Goal: find, among 11 crystals that contain copper, one with a formation energy of −1.0307 eV/atom (±0.0500 eV/atom). Each candidate is calculated in turn with PBEsol in VASP 6.6.1. Candidates and their known mean atomic mass:

```
candidate     structure  mean atomic mass (u)
CuAg          CsCl type                 85.71
Al2Ni2Cu3Ag        Pmm2                 58.73
Cu6SeO5              Cm                 45.02
CuPS2              Amm2                 39.66
NiCuRhRu          F-43m                 81.55
VCuSeO             Pmm2                 52.36
Al2Ni2Cu3Ag3         Pm                 68.56
Mg2CuAuF6         Fm-3m                 42.31
ZnCu2SnO4           I-4                 46.90
AlCu5AgSn           R3m                 71.41
TiCu2HgS4         I-42m                 62.97
```

For crystals that contain copper, previous calculations show mean atomic mass and formation energy mostly rising together: a higher mean atomic mass, a higher formation energy. The choice follows from that.

1. Starting with Mg2CuAuF6: −2.1712 eV/atom.
2. Too low. A higher mean atomic mass should help, so the next candidate is Al2Ni2Cu3Ag3, with a mean atomic mass of 68.56 u. It gives 0.0713 eV/atom.
3. By a linear estimate the target needs a mean atomic mass of about 55.66 u. I ran Al2Ni2Cu3Ag (58.73 u), the nearest remaining, and got −0.2092 eV/atom.
4. Too high. A lower mean atomic mass should help, so Cu6SeO5 (45.02 u) comes next and yields −0.3275 eV/atom.

Result: nothing found. To reach −1.0307 eV/atom, the crystal would need a mean atomic mass in the range 42.31 u to 45.02 u, judging by the runs so far and the search rule. None of the candidates not yet tried lies there. The closest was Cu6SeO5, with −0.3275 eV/atom.